# Finding the thickness of a film with (11-20) faces that gives Si2GeC (R3m) the wanted mean nearest-neighbour distance

I want to know at which thickness of a film with (11-20) faces the mean nearest-neighbour distance of Si2GeC (R3m) comes to 1.988 Å, within 0.001 Å. To find out, I run CHGNet 0.3.0 calculations in the chgnet package. For this question, I am limited to 5, 6.7, 8.4 and 10 Å.

A run at 5 Å comes first, and it yields 1.981 Å.

The first run sat at one end of the available settings and fell short. That leaves me settings on one side only. The next is 8.4 Å, and it gives 1.988 Å.

This is within the tolerance, so the search ends here.